Which of 11 crystals that contain antimony has a mean nearest-neighbour distance of 2.21 Å, within 0.03 Å? The mean nearest-neighbour distance is calculated with PBEsol in VASP 6.6.1, one candidate at a time. The table gives the known mean atomic mass for every candidate.

```
candidate        structure  mean atomic mass (u)
MnPdSb        half-Heusler                 94.37
Al2InSb3              P3m1                 89.01
Co2SbAsSe2            P2_1                 78.75
ZrCu2Sb2             P-3m1                 92.37
AlGa5Sb3N3              R3                 65.24
Rb2Ca2SbAs            P4mm                 74.63
AlSb3AsN3             P3m1                 63.65
TiRhSb        half-Heusler                 90.85
NaHgSb            P6_3/mmc                115.11
Zn2SiGeSb4              Pc                 89.81
AlGa3InSbAs4            Cm                 77.24
```

Earlier results for crystals that contain antimony show that those with a higher mean atomic mass mostly have a larger mean nearest-neighbour distance. This guides the choice here.

1. First: NaHgSb, with a mean nearest-neighbour distance of 3.00 Å.
2. That is too high, so a crystal with a lower mean atomic mass is next: AlGa3InSbAs4, at 77.24 u. It gives 2.49 Å.
3. Too high. Next comes AlSb3AsN3, with a lower mean atomic mass of 63.65 u, giving 2.21 Å.

This is the crystal the search was for, and no further candidate is checked.